Goal: the volume per atom that brings the pressure of V (bcc) to 0 GPa, within 1 GPa. Each run is a calculation with revPBE in VASP. For reference, the settings that can be run are 13.166, 13.714, 14.263 and 14.812 Å³. Values in between cannot be computed directly.

I start at 14.263 Å³, which gives −6 GPa.
The value so far is too low. Since a smaller volume means a higher pressure, the next run moves to 13.166 Å³, which gives 8 GPa.
A straight line through the last two runs reaches the target at about 13.79 Å³. The nearest available setting is 13.714 Å³, which gives −1 GPa.
This meets the target of 0 GPa within the tolerance, which ends the search.